### The share of La replaced by Y at which LaS (rock salt) reaches a given transverse speed of sound

The target is a transverse speed of sound of 2.479 km/s for LaS (rock salt), within 0.030 km/s. The setting to vary is the share of La replaced by Y. Each run uses PET-OMAD-S in UPET. The choice of setting is limited to 0, 25, 50, 75 and 100 %.

First run: 25 %. Result: 2.305 km/s.

Too low. One point cannot show the direction. We try 75 % and get 2.617 km/s.

From the last two runs, a straight line puts the target at about 53 %. The nearest setting is 50 %. There we get 2.498 km/s.

The value lies within the tolerance, so we stop.

For reference, the table below shows each run in turn.

| share replaced (%) | transverse speed of sound (km/s) |
|---|---|
| 25 | 2.305 |
| 75 | 2.617 |
| 50 | 2.498 |